We search for the biaxial strain in the (001) plane that brings the volume per atom of Al2AsP (Cm) to 21.620 Å³ ± 0.050 Å³. All runs use PET-OMat-S in UPET 0.3.1. The choice of setting is limited to -1.6, -0.8, 0, +0.8 and +1.6 %.

A first calculation at 0 % yields 22.146 Å³.

The value so far is too high. Since stretching a crystal usually gives it more volume, the next setting is -1.6 %. It gives 21.626 Å³.

This value is within the tolerance of the target. The search took two runs in total.